Target: a mean nearest-neighbour distance of 2.4561 Å, within 0.0200 Å, among 12 crystals of space group Cm. Candidates are computed in turn with PBEsol in GPAW 26.7.0. Below, the mean atomic mass of each candidate, known in advance.

```
candidate    mean atomic mass (u)
TaSi4Ge4C                      60
GeSnPb5C5                     107
Ge3Te2S                        84
Ge2Sb2Te5                     114
Si4Ge7Pb3                      89
ZnGeO3                         37
Ge2TeS                         76
Si3Ge2Sn                       58
Al3In2Sb2P3                    65
AlInS3                         48
Ga2InSb2As                     95
Si11GeSn2C2                    40
```

For crystals of space group Cm, earlier results suggest that the mean nearest-neighbour distance is mostly larger where the mean atomic mass is higher, so the choice follows the mean atomic mass.

First up is Ge2Sb2Te5, at 2.8448 Å.

The result is too high. Next comes Ge2TeS, whose mean atomic mass is lower (76 u). It gives 2.5986 Å.

From the last two results, a straight line points to a mean atomic mass near 54 u. Si3Ge2Sn is nearest among those left, with 58 u, and gives 2.4202 Å.

The linear estimate from the last two results is a mean atomic mass of about 62 u. The closest remaining candidate is TaSi4Ge4C, at 60 u: 2.2025 Å.

Moving away from the target, TaSi4Ge4C shows that mean atomic mass is not the only factor. The search goes on. To go up, the next choice is Al3In2Sb2P3, whose mean atomic mass of 65 u is higher. It gives 2.4682 Å.

This crystal fits the target, so the search stops here.